This page records a search for the biaxial strain in the (001) plane that brings the strain normal to the plane of Mn3Ga (Fm-3m) to −0.951 % (tolerance 0.200 %), using PBE in VASP. I have -1, -0.5, +0.5 and +1 % to choose from when setting up runs, and nothing in between.

I began with −0.5 % and got 0.872 %.

The result so far is too high. Since a crystal that is stretched in a plane usually gets thinner across it, I moved to +0.5 %, which gives −0.863 %. This lies within the tolerance, which ends the search after two runs.